Density among crystals that contain tellurium

The aim is to find, among 9 crystals that contain tellurium, one with a density of 2.94 g/cm³ within 0.20 g/cm³. Candidates are calculated one after the other with MACE-MPA-0 in MACE. For all candidates, the mean atomic mass is known in advance:

| candidate | mean atomic mass (u) |
|---|---|
| Pb5Te4Se (R-3m) | 162.5 |
| Mg6TeSe3S2 (P3m1) | 47.9 |
| FeNi2Te4 (spinel) | 97.7 |
| Cu2GeTe3 (Cm) | 97.1 |
| Al4Te2SeS (Pm) | 59.3 |
| Mg5PbTe5Se (P3m1) | 87.1 |
| MgTe (P6_422) | 76.0 |
| Mn4Te3Se (P-6m2) | 85.2 |
| Zn2GaAgTe4 (I-42m) | 102.3 |

Since earlier results for crystals that contain tellurium mostly pair a higher mean atomic mass with a higher density, the candidates are chosen accordingly.

Starting with Cu2GeTe3, the result is 5.77 g/cm³. The result exceeds the target. The next candidate therefore has a lower mean atomic mass: Mg6TeSe3S2 (47.9 u), which gives 2.95 g/cm³. The crystal matches the target value 2.94 g/cm³ within the tolerance, which ends the search.